# Selection of crystals of space group I-4m2 that contain selenium by band gap

Which of 9 crystals of space group I-4m2 that contain selenium has a band gap of 0.744 eV, within 0.040 eV? The band gap is calculated for one candidate at a time with PBEsol in SIESTA.

For each candidate, the mean nearest-neighbour distance is known from earlier calculations. The values follow.

| candidate | mean nearest-neighbour distance (Å) |
|---|---|
| RbCd2AsSe | 2.73 |
| RbZn2AsSe | 2.56 |
| ZnCd4Se5 | 2.57 |
| ZrHfSe4 | 2.64 |
| RbHg2AsSe | 2.73 |
| Cd5SeS4 | 2.54 |
| Zn7Se2S5 | 2.36 |
| Mg3Hg2Se5 | 2.62 |
| ZnPb4Se5 | 2.82 |

Earlier data on crystals of space group I-4m2 that contain selenium link the mean nearest-neighbour distance to the band gap. A larger mean nearest-neighbour distance there mostly means a smaller band gap. This directs the search.

First candidate: ZrHfSe4, with a band gap of 0.000 eV. Below the target. The search turns to Cd5SeS4, whose mean nearest-neighbour distance is 2.54 Å, a smaller value. Its result is 1.004 eV. A straight line through the last two results puts the target at a mean nearest-neighbour distance of about 2.57 Å. Of the candidates left, ZnCd4Se5 comes nearest, with 2.57 Å. It gives 0.714 eV. This crystal is the one sought. The search ends.